Selection among crystals that contain palladium by maximum atomic spin moment

Among 9 crystals that contain palladium, we seek one with a maximum atomic spin moment of 0.766 μB within 0.100 μB. The maximum atomic spin moment is calculated for one candidate at a time with WC in FLEUR. Structural relaxation preceded the present calculations and was carried out with PBE. Earlier calculations provide the density of states near the Fermi level for every candidate, as summarised in the following table.

```
candidate    structure  DOS within 0.2 eV of the Fermi level (states/eV per atom)
Ni2PdPt         I4/mmm                                                       1.53
Ni3Pd            P-6m2                                                       2.12
MnFeNiPd          Pmmm                                                       1.04
Fe2Ni2PdIr3       Pmm2                                                       1.06
CoPd              R-3m                                                       1.17
Co2NiPdPt2        C2/m                                                       1.10
Ni3Pd5            Cmm2                                                       1.64
MnCoPd3Pt3       P-4m2                                                       1.21
Co2PdPt           Pmmm                                                       1.23
```

For crystals that contain palladium, prior data suggest that the density of states near the Fermi level and the maximum atomic spin moment move in opposite directions: a higher density of states near the Fermi level mostly coincides with a smaller maximum atomic spin moment. This relation is used to guide the search. For the first candidate, Co2NiPdPt2, the calculation yields 1.964 μB. This result is too high, so a crystal with a higher density of states near the Fermi level is chosen next: Ni3Pd5, with a density of states near the Fermi level of 1.64 states/eV per atom. It gives 0.927 μB. The result being too high, the search proceeds to Ni3Pd, whose density of states near the Fermi level of 2.12 states/eV per atom is higher. It returns 0.763 μB. This crystal is therefore the one sought, and the search ends after three runs.